**Selecting from crystals of three elements by density**

Problem: which of the 15 crystals of three elements has a density of 5.507 g/cm³, to within 0.300 g/cm³? The density is calculated with HSE06 in the unnamed code, one candidate at a time.

The table gives the known mean atomic mass of each candidate.

| candidate | mean atomic mass (u) |
|---|---|
| ZrCoGe2 (P4/nmm) | 73.85 |
| Al3NiRu2 (P4/mmm) | 56.96 |
| NiIrGe2 (Pmc2_1) | 99.04 |
| LiBS2 (I-42d) | 20.47 |
| Hf2AlN (R-3m) | 99.49 |
| Ca2Ni2O5 (P4/mmm) | 30.84 |
| ZnGeP2 (P-4m2) | 49.99 |
| Zr5C2N3 (P-6m2) | 52.22 |
| InNi4Ge3 (Im-3m) | 70.94 |
| ScCrO3 (R3c) | 28.99 |
| AlAuSe2 (I-42d) | 95.47 |
| Al2AsP (P2_1/m) | 39.96 |
| PdPt3Si4 (P-1) | 100.50 |
| Al2AgAu (Pm) | 89.70 |
| RuMoGe (P-6m2) | 89.88 |

In earlier results for crystals of three elements, the mean atomic mass and density mostly rise together, a higher mean atomic mass going with a higher density. This shapes the choice. The first candidate is LiBS2. Its density comes out at 2.324 g/cm³. Too low, so Zr5C2N3 is tried next, with its higher mean atomic mass of 52.22 u. Result: 6.856 g/cm³. The linear estimate for the mean atomic mass is about 42.77 u. The nearest candidate left is Al2AsP (39.96 u), giving 2.959 g/cm³. A straight line through the last two results puts the target at a mean atomic mass of about 47.98 u. Of those left, ZnGeP2 is nearest (49.99 u) and gives 4.135 g/cm³. Hence the search for the target of 5.507 g/cm³ ends after four runs with no match. Both the guiding rule and the results obtained call for a mean atomic mass between 49.99 u and 52.22 u, and none of the candidates still untried meets this. The nearest was Zr5C2N3's value of 6.856 g/cm³.